To find a crystal with a change in volume per atom of 2.6 % (tolerance 0.1 %) among 12 point defects in crystals that contain antimony, we calculated candidates individually with PBE+D3(BJ) in VASP.

The distance to the site's neighbours of each candidate, known from earlier calculations, is listed in the following table.

```
candidate    crystal structure                                                              defect  mean distance to neighbours (Å)
ScSbTeSe2                  R3m                                          Br-doped, cell of 35 atoms                           3.0654
BiSbBr6                     R3                                          Si-doped, cell of 32 atoms                           2.5764
Sb2TeSe2                  R-3m  Ge-doped, +3% biaxial strain in the (0001) plane, cell of 35 atoms                           2.9926
InSbTe3                    R3m                                                            8.33% Br                           3.0308
BiSb3Te4Se2                 Cm                                          Ge-doped, cell of 30 atoms                           2.9675
BiSbSe2Br2              P2_1/m                                          As-doped, cell of 24 atoms                           2.7272
Sb2Te2Se                  R-3m                                                             14.3% I                           3.2278
BiSbSe3                    R3m                                          Pb-doped, cell of 35 atoms                           3.0348
Bi5Sb3                     R3m                                          Pb-doped, cell of 32 atoms                           3.1079
AlSbSe3                   P3m1                                                              25% Ti                           2.6043
Sb4Se3S3                P2_1/m                                                            6.25% Cd                           2.8158
SbPO4                   P2_1/m                                          Si-doped, cell of 24 atoms                           1.6461
```

For point defects in crystals that contain antimony, earlier results indicate that the change in volume per atom is mostly larger where the distance to the site's neighbours is larger. This served as a guide in the search.

With InSbTe3 with 8.33% Br as the first candidate, the change in volume per atom is 0.9 %. Being too low, the value calls for a larger distance to the site's neighbours. For Sb2Te2Se with 14.3% I, with 3.2278 Å, the result is 2.6 %. Accordingly, this is the crystal being sought, found after two runs.